## Search of crystals of space group P6_3/mmc for a crystal of given density

Which of 14 crystals of space group P6_3/mmc has a density of 10.1 g/cm³, within 0.2 g/cm³? I calculate the density one candidate at a time with PBE in VASP 6.6.1. Known values of the mean atomic mass for the candidates:

\begin{tabular}{lr}
\hline
candidate & mean atomic mass (u) \\
\hline
CaAgAs & 74 \\
Nb3AlC2 & 55 \\
LiBeAs & 30 \\
SrGa2P2 & 58 \\
Li2S & 15 \\
Zr2SN2 & 49 \\
Na2Se & 42 \\
Zr2Ti & 77 \\
Ti2AlN & 34 \\
MgO & 20 \\
GdAgPb & 157 \\
GaInS3 & 56 \\
InFeO3 & 44 \\
V2InC & 57 \\
\hline
\end{tabular}

For crystals of space group P6_3/mmc, earlier results show mean atomic mass and density mostly rising together: a higher mean atomic mass usually means a higher density. I pick candidates accordingly.

Starting with InFeO3, I obtain 6.0 g/cm³. Too low. I pick Zr2Ti, with a higher mean atomic mass of 77 u, and get 5.8 g/cm³. For Zr2Ti, the value went the wrong way, which shows that the mean atomic mass is only part of the picture. Since the value falls short, I move to a higher mean atomic mass and choose GdAgPb (157 u). The result is 10.2 g/cm³. This crystal fits the requirement. Search complete.